## Selecting by minimum direct gap among crystals that contain phosphorus

My question here is which of 9 crystals that contain phosphorus reaches a minimum direct gap of 3.9 eV, with a tolerance of 0.1 eV. I answered it by calculating candidates one after another with PBE in GPAW. The atomic positions and cell shapes are those obtained by an earlier relaxation with PBEsol. The candidates and their known mean atomic masses are as follows.

| candidate | structure | mean atomic mass (u) |
|---|---|---|
| Al2GaIn3P6 | P3m1 | 54.5 |
| BPO4 | I-4 | 17.6 |
| Mg2PBr | P-6m2 | 39.9 |
| Au4PF | P-43m | 139.6 |
| AlGaInP3 | Cm | 50.7 |
| GaInP2 | P3m1 | 61.6 |
| NaPTeSe | P3m1 | 65.1 |
| Ga4AsP3 | Amm2 | 55.8 |
| BaSnP2O8 | C2/m | 37.2 |

Earlier results for crystals that contain phosphorus show that those with a higher mean atomic mass mostly have a smaller minimum direct gap. I use this to guide the choice of the next candidate.

1. For Mg2PBr, the first candidate, I obtain 0.7 eV.
2. Too low. The next choice is therefore BPO4, with a lower mean atomic mass of 17.6 u. Its result is 7.7 eV.
3. A linear estimate from the last two results places the target near a mean atomic mass of 29.7 u. The closest remaining candidate is BaSnP2O8 (37.2 u), which gives 3.9 eV.

The search is over: this is the crystal that meets the target of 3.9 eV.